The task is to find, among 8 crystals that contain indium, a crystal whose mean nearest-neighbour distance is 2.0357 Å, within 0.0300 Å. Each candidate is calculated in turn with LDA as implemented in the unnamed plane-wave code. The table below lists the known mean atomic mass of every candidate.

```
candidate  structure  mean atomic mass (u)
In4As3N          R3m                 87.26
InMo3Te3      P6_3/m                112.21
InBN2          P-3m1                 38.41
ScGaIn2O6         R3                 44.03
InMo3Se3      P6_3/m                 91.37
InPS4            I-4                 45.67
GaInN2         P-3m1                 53.14
InAuO2        P4/mmm                 85.95
```

For crystals that contain indium, earlier results indicate that the mean nearest-neighbour distance is mostly larger when the mean atomic mass is higher. The search makes use of this. A first calculation for In4As3N yields 2.4298 Å. With the result above the target, we continue with GaInN2, whose mean atomic mass is lower at 53.14 u. It gives 2.0489 Å. No further crystals need to be examined, since this one meets the target within the tolerance.